### Finding a target maximum zone-centre phonon frequency without LO shift among crystals of space group Cm that contain lead

Question: which of 14 crystals of space group Cm that contain lead has a maximum zone-centre phonon frequency without LO shift of 324 cm⁻¹, within 20 cm⁻¹? The maximum zone-centre phonon frequency without LO shift is calculated with MACE-MPA-0 in MACE 0.3.16, one candidate at a time. The mean atomic mass is known for all of them. It is listed below.

<table>
<tr><th>candidate</th><th>mean atomic mass (u)</th></tr>
<tr><td>GeSnPb3</td><td>162.6</td></tr>
<tr><td>SiGe2PbS5</td><td>60.1</td></tr>
<tr><td>ZnPb3Se2S2</td><td>113.6</td></tr>
<tr><td>Si5GePb2</td><td>78.4</td></tr>
<tr><td>Si10GePb</td><td>46.7</td></tr>
<tr><td>SiGe2PbTe5</td><td>113.2</td></tr>
<tr><td>GeSn2Pb3</td><td>155.3</td></tr>
<tr><td>Si2Ge3Pb</td><td>80.2</td></tr>
<tr><td>SiGe2PbSe5</td><td>86.2</td></tr>
<tr><td>ZrSnPb2O6</td><td>72.0</td></tr>
<tr><td>Si5SnPbC5</td><td>43.9</td></tr>
<tr><td>ZrSnPb2Se6</td><td>109.8</td></tr>
<tr><td>Mg5PbSe4S2</td><td>59.1</td></tr>
<tr><td>Ge7SnPb4</td><td>121.3</td></tr>
</table>

Earlier results for crystals of space group Cm that contain lead show a trend. Those with a higher mean atomic mass mostly have a lower maximum zone-centre phonon frequency without LO shift. This guides the choice.

The first candidate is GeSnPb3. Its maximum zone-centre phonon frequency without LO shift comes out at 152 cm⁻¹. The last result is too low. So a crystal with a lower mean atomic mass is next: Ge7SnPb4, with 121.3 u. It gives 213 cm⁻¹. Draw a straight line through the last two results. The target falls at a mean atomic mass of roughly 46.1 u. Next: Si10GePb, with 46.7 u. It gives 440 cm⁻¹. A straight line through the last two results puts the target at a mean atomic mass of about 84.8 u. Of the candidates left, SiGe2PbSe5 comes nearest, at 86.2 u. It gives 267 cm⁻¹. Linear estimate from the last two results: a mean atomic mass of about 73.2 u. The nearest remaining candidate is ZrSnPb2O6 (72.0 u). Result: 698 cm⁻¹. From the last two results, a straight line gives a mean atomic mass of about 84.3 u. The candidate Si2Ge3Pb, at 80.2 u, is nearest. It gives 312 cm⁻¹. That is close enough to 324 cm⁻¹. This crystal is the answer.